Target: minimum optical phonon frequency of BaZrN2 (P4/nmm) equal to 88.1 cm⁻¹ (tolerance 0.2 cm⁻¹). Varied: pressure. Method: BLYP, the unnamed code. The data set contains runs at 0, 4, 8, 12 and 16 GPa and at no other settings.

At 0 GPa, the first calculation yields 66.1 cm⁻¹.

The search started at an end of the setting range. That run gave a value below the target, so the remaining candidates all lie on one side of it. 8 GPa is next and gives 85.4 cm⁻¹.

Right direction, insufficient step. Next run at 12 GPa: 87.5 cm⁻¹.

The value moved toward the target but did not reach it, so 16 GPa is tried next. It gives 88.1 cm⁻¹.

This value meets the target within the tolerance, and the search is finished after four runs.